Which biaxial strain in the (0001) plane gives Ta2Nb3C5 (R-3m) the wanted volume per atom

This section looks for the biaxial strain in the (0001) plane at which the volume per atom of Ta2Nb3C5 (R-3m) is 11.297 Å³, within 0.010 Å³. All runs use PET-OMat-S in UPET 0.3.1. Calculations can be carried out only at the following settings: -1, -0.5, 0, +0.5 and +1 %.

A first run at 0 % yields 11.354 Å³. Physically, stretching a crystal usually gives it more volume. The value so far being too high, the next run uses -0.5 % and produces 11.291 Å³. The search is complete, since this value is within the tolerance.